### Matching a target lattice parameter a within a set of crystals of space group I-4m2

Here we search among 9 crystals of space group I-4m2 for a crystal with a lattice parameter a of 4.1913 Å, give or take 0.0200 Å. Each candidate is calculated separately with r2SCAN+D4 in the unnamed plane-wave code. To guide the search, we use the mean atomic mass, which is already known for every candidate and is listed in the following table.

```
candidate   mean atomic mass (u)
Mg2Cd3S5                      55
Ga2AgAsSe2                    80
In3Sb2As                     110
Al2In3As5                     77
Mg2Cd3Te5                    102
In2CuAsSe2                    88
Mg2Zn3SeS4                    45
Hg5TeSe4                     145
In3AsP2                       80
```

We can let earlier results guide the search. Among crystals of space group I-4m2, those with a higher mean atomic mass have mostly also shown a larger lattice parameter a.

Our first choice is Mg2Cd3Te5. Its lattice parameter a turns out to be 4.6000 Å. The result is too high. Following our rule, we turn to Mg2Cd3S5, which has a lower mean atomic mass of 55 u, and obtain 4.0874 Å. Estimate by straight line: mean atomic mass ≈ 65 u. Next Al2In3As5 (77 u): 4.1788 Å. With this result we have found the crystal we were after, and no further calculations are needed. In total, the search for 4.1913 Å took three runs.